The aim is the strain along [0001] under uniaxial stress that brings the transverse strain of Si2Ge3Sn (P3m1) to -0.19 %, within 0.04 %. Calculations with PBEsol in GPAW 26.7.0 answer this. Runs exist for -2, -1, +1 and +2 % and for no other setting.

At -1 %, the first run yields 0.19 %. The value so far is too high. Since a crystal that is stretched in one direction usually shrinks across it, the next setting is +2 %, which gives -0.39 %. A linear estimate from the last two runs puts the target at about +1.0 %. The nearest setting available is +1 %, which gives -0.19 %. This meets the target within tolerance, which ends the search.

All runs described above are listed below in the order in which they were performed.

| strain (%) | transverse strain (%) |
|---|---|
| -1 | 0.19 |
| 2 | -0.39 |
| 1 | -0.19 |